**Adjusting pressure to reach a chosen density in MgZn3Se2S2 (P3m1)**

Goal for MgZn3Se2S2 (P3m1): find the pressure that gives a density of 4.7 g/cm³, to within 0.1 g/cm³. Runs are done in Quantum ESPRESSO 7.5 at the PBEsol level. We can set up runs at 0, 2, 4 and 8 GPa and at no other setting.

Beginning with 0 GPa, the value comes out at 4.3 g/cm³.

Pressure raises the density. With the value too low, that points to 4 GPa as the next setting. Result: 4.5 g/cm³.

Drawing a straight line through the two latest results points to roughly 8.0 GPa. At 8 GPa, the nearest setting, the value is 4.7 g/cm³.

Target reached, and the search ends after three runs.